# Finding a crystal with a chosen maximum gap near the Fermi level among antimony-doped crystals

The aim is to find which of 11 antimony-doped crystals has a maximum gap near the Fermi level of 0.653 eV, within 0.050 eV. The maximum gap near the Fermi level is calculated for one candidate at a time with PBEsol in GPAW.

The table below lists the change in volume per atom of every candidate, taken from earlier calculations.

```json
[
  {"candidate": "ZrHfS4", "crystal structure": "P2_1/m", "defect": "Sb-doped, cell of 24 atoms", "change in volume (%)": 1.227},
  {"candidate": "GeC3O8", "crystal structure": "C2", "defect": "Sb-doped, cell of 24 atoms", "change in volume (%)": 20.545},
  {"candidate": "SiGeO4", "crystal structure": "Cmmm", "defect": "Sb-doped, cell of 24 atoms", "change in volume (%)": 8.036},
  {"candidate": "GaAlAs2", "crystal structure": "R3m", "defect": "Sb-doped, cell of 28 atoms", "change in volume (%)": 1.615},
  {"candidate": "Si5Ge3", "crystal structure": "R3m", "defect": "Sb-doped, cell of 32 atoms", "change in volume (%)": 1.073},
  {"candidate": "Si3N4", "crystal structure": "P31c", "defect": "Sb-doped, cell of 28 atoms", "change in volume (%)": 4.538},
  {"candidate": "Zn2TeSe", "crystal structure": "R3m", "defect": "Sb-doped, cell of 28 atoms", "change in volume (%)": 2.470},
  {"candidate": "Si3Ge", "crystal structure": "R3m", "defect": "Sb-doped, +1.5% biaxial strain in the (0001) plane, cell of 28 atoms", "change in volume (%)": 0.565},
  {"candidate": "CdAs2", "crystal structure": "I4_122", "defect": "Sb-doped, cell of 24 atoms", "change in volume (%)": 1.370},
  {"candidate": "SnC", "crystal structure": "P3m1", "defect": "Sb-doped, cell of 30 atoms", "change in volume (%)": 0.518},
  {"candidate": "Si6Ge", "crystal structure": "Cm", "defect": "Sb-doped, cell of 28 atoms", "change in volume (%)": 1.126}
]
```

Earlier results for antimony-doped crystals show that those with a larger change in volume per atom mostly have a larger maximum gap near the Fermi level. This was used to guide the choice of the next candidate. For the first candidate, Sb-doped GaAlAs2, the result is 0.840 eV. The result is above the target, so we choose a crystal with a smaller change in volume per atom, namely Sb-doped SnC (0.518 %). It gives 0.659 eV. This crystal meets the target within the tolerance, which ended the search after two runs.